The aim here is to find the pressure at which Ti2Al3Co (P4mm) has a volume per atom of 13.66 Å³, within 0.04 Å³. The volume per atom was calculated with PBEsol in VASP. Only the settings 0, 2.5, 5 and 7.5 GPa are accessible in these calculations.

The search begins at 5 GPa, with a result of 13.89 Å³. Our value is too high. We know that pressure lowers the volume per atom, so the next setting to try is 7.5 GPa, and it yields 13.67 Å³. That result lies within the tolerance, so the search stops after two runs.